This entry determines the biaxial strain in the (001) plane at which the band gap of Ge2Sn2Se3S (Pm) reaches 0.975 eV, within 0.009 eV, using revPBE calculations in VASP. All structures were first relaxed with r2SCAN+rVV10. The data cover the settings -1.5, 0, +1.5 and +3 % and no others.

The search begins at 0 %, with a result of 0.816 eV. Too low, and with only one point the trend is unknown. A run at +1.5 % gives 0.953 eV. The direction was right but the step too small. At +3 %, further on, the result is 0.976 eV. The search is complete after three runs, since the result lies within the tolerance.